A search for a wanted maximum gap near the Fermi level among point defects in crystals that contain aluminium

There are 9 point defects in crystals that contain aluminium to choose from. The aim is a maximum gap near the Fermi level of 1.325 eV, within 0.060 eV. Candidates are calculated one after the other with PBE in Quantum ESPRESSO 7.5. The following table lists the distance to the site's neighbours of the candidates. Each value is taken from earlier calculations.

```
candidate   crystal structure                      defect  mean distance to neighbours (Å)
ScAlO3                    R3c                      25% Pb                           2.3553
Al2Ga2AsP3               Amm2                      25% Cd                           2.5193
AlAs              zinc blende  Si-doped, cell of 32 atoms                           2.4559
ScAlGa2N4                P3m1  Zr-doped, cell of 32 atoms                           2.0709
HfAlN2F                 P-6m2                      25% Zn                           2.1074
GaAlN2                    R3m  Pb-doped, cell of 28 atoms                           2.2637
AlIn5P6                    Pm   S-doped, cell of 24 atoms                           2.6601
GaAlP2                  P-4m2  Mg-doped, cell of 24 atoms                           2.5108
Al3InN4                    Pm  Sc-doped, cell of 32 atoms                           2.0684
```

We use a rule from earlier results for point defects in crystals that contain aluminium. In these crystals, the maximum gap near the Fermi level mostly falls as the distance to the site's neighbours rises. So a larger distance to the site's neighbours points to a smaller maximum gap near the Fermi level.

The search begins with Zr-doped ScAlGa2N4, which gives 2.269 eV. This result is too high. A crystal with a larger distance to the site's neighbours is tried next. That is Si-doped AlAs, with a distance to the site's neighbours of 2.4559 Å. It gives 1.320 eV. The value meets the target of 1.325 eV. The search ends with this crystal.